We want the surface energy of TaWSi2Ge2 (C2/m) to come to 1.710 J/m², within 0.004 J/m², by changing the thickness of a film with (100) faces. Calculations with PBE in Quantum ESPRESSO 7.5 show when it does. Only the settings 4.1, 8.2, 12.3 and 16.4 Å are available for runs.

At 4.1 Å, the first result is 1.570 J/m². The first result, taken at an end of the range, was too low. That leaves settings on one side only, so we go on with 12.3 Å, which yields 1.698 J/m². The result moved toward the target but did not reach it. Going further, to 16.4 Å, gives 1.709 J/m². The result is within the tolerance, so no more runs are needed. The search took three runs.

For reference, the table gives every run in the order in which it was done.

| thickness (Å) | surface energy (J/m²) |
|---|---|
| 4.1 | 1.570 |
| 12.3 | 1.698 |
| 16.4 | 1.709 |